For SiO2 (rutile), the strain along [001] under uniaxial stress is varied until the mean nearest-neighbour distance comes within 0.0010 Å of 1.7939 Å, with each setting calculated in Quantum ESPRESSO 7.5 at the PBEsol level. No setting other than 0, +1, +2 and +3 % can be used in a run.

At 0 %, a value of 1.7663 Å is obtained in the first run. So far the result is too low. It is known that stretching a crystal usually moves its atoms apart. The search is therefore moved to +2 %, and 1.7845 Å is obtained.

The last two runs are joined by a straight line, which meets the target at roughly +3.0 %. A run at +3 %, the nearest available setting, yields 1.7938 Å. This result is accepted as within the tolerance, and the search is concluded.

The table below lists each run described above, in the order of execution.

```
strain (%)  mean nearest-neighbour distance (Å)
0                                        1.7663
2                                        1.7845
3                                        1.7938
```